# Searching over the biaxial strain in the (001) plane for a wanted density of Nb3CN2 (C2/m)

We vary the biaxial strain in the (001) plane for Nb3CN2 (C2/m). The goal is a density of 8.14 g/cm³, within 0.01 g/cm³. The calculations use PBE in CP2K. Settings in between cannot be run. The allowed settings are -2.25, -1.5, -0.75 and 0 %.

We begin with 0 %. This gives 7.95 g/cm³. So far the result is too low. Since stretching a crystal usually lowers its density, we move to -1.5 %. The result is 8.09 g/cm³.

By a straight line through the last two points, the target lies at about -2.04 %. We run at -2.25 %, the nearest setting. This gives 8.14 g/cm³. The result agrees with 8.14 g/cm³ within the tolerance. The search ends after three runs.